Which strain along [001] under uniaxial stress brings the uniaxial stress of InAg9AuSn (P4mm) to -0.72 GPa, within 0.08 GPa? Calculations with PBE, done in SIESTA, settle this. The choice of setting is limited to -2, -1, +1 and +2 %.

Start at +2 %. The run gives 0.74 GPa. Result so far: too high. From physics, more stretching needs more tensile stress. The search therefore continues with -1 %, which gives -0.39 GPa. A linear estimate from the last two runs gives about -1.9 %. The run is made at -2 %, the nearest setting. Result: -0.77 GPa. The target -0.72 GPa is met within the tolerance. The search ends here.

The table lists all runs in the order in which they were made.

```
strain (%)  uniaxial stress (GPa)
2                            0.74
-1                          -0.39
-2                          -0.77
```